A band gap of 3.1 eV, within 0.1 eV, is looked for among 8 crystals that contain lanthanum. Candidates are calculated singly with PBE in CP2K 2026.2.

From earlier calculations, the following values of mean nearest-neighbour distance are available for the candidates:

```
candidate,structure,mean nearest-neighbour distance (Å)
LaYAl2O6,I-42m,2.014
LaSn2Pb,P4/mmm,3.468
La2YAl3O9,Cmmm,2.038
LaNbO4,P-4m2,2.169
LaFe2Ge2,I4/mmm,2.538
La2Pt2SiGe,Imm2,2.713
LaYPt4Si4,P4mm,2.604
LaLuY2N3F3,Pm,2.299
```

Previous calculations on crystals that contain lanthanum mostly show a smaller band gap for those with a larger mean nearest-neighbour distance. The search was guided accordingly.

The first candidate is LaFe2Ge2, for which 0.0 eV is obtained. The value lies below the target, and a candidate with a smaller mean nearest-neighbour distance is taken: LaYAl2O6 (2.014 Å), which gives 3.6 eV. Following a straight line through the last two results, a mean nearest-neighbour distance of about 2.087 Å should fit. La2YAl3O9, with 2.038 Å, is the nearest remaining and gives 3.1 eV. The search is complete at this point. The crystal sought is this one, found after three runs.